The task is to locate the biaxial strain in the (001) plane at which BaNaZrBiO6 (F-43m) reaches a minimum direct gap of 1.53 eV, with a tolerance of 0.01 eV. Calculations were done with PBEsol in VASP. Only the following settings can be checked: -0.5, 0, +0.5 and +1 %.

At 0 %, the starting point, the result is 1.46 eV.

That is too low, and one run does not show which way to go. A second run at +1 % gives 1.29 eV.

From the last two points, a linear estimate places the target at about −0.41 %. The run at −0.5 %, the closest setting, returns 1.53 eV.

That meets the target: at −0.5 %, the result is 1.53 eV, after three runs in total.